The study seeks the biaxial strain in the (0001) plane at which Ti2Sn (P6_3/mmc) has a mean nearest-neighbour distance of 2.7798 Å, within 0.0020 Å. We run PET-OMat-S in UPET 0.3.1 to find it. Runs are available at -1, -0.5, 0, +0.5 and +1 % and at no other setting.

Our first run uses 0 % and returns 2.7706 Å. It is known that stretching a crystal usually moves its atoms apart. As the present result is too low, the search continues with +1 % and finds 2.7862 Å. A straight line through the two latest points meets the target near +0.59 %. At +0.5 %, the closest available setting, we obtain 2.7784 Å. The value is close enough to the target, so the search concludes after three runs.